# Target density of states near the Fermi level of ScH2 (fluorite) and the corresponding share of H replaced by O

For ScH2 (fluorite), the share of H replaced by O that brings the density of states near the Fermi level to 0.228 states/eV per atom within 0.001 states/eV per atom was sought through calculations with r2SCAN in VASP 6.6.1. The settings available for the runs are limited to 0, 3.12, 6.25 and 12.5 %.

At 12.5 %, the first calculation yielded 0.310 states/eV per atom. Since the first run, at the outermost setting, gave too high a value, only one direction was left open. Accordingly, 3.12 % was examined next, and 0.228 states/eV per atom was obtained. The target of 0.228 states/eV per atom was thus met within the tolerance, and no further runs were made.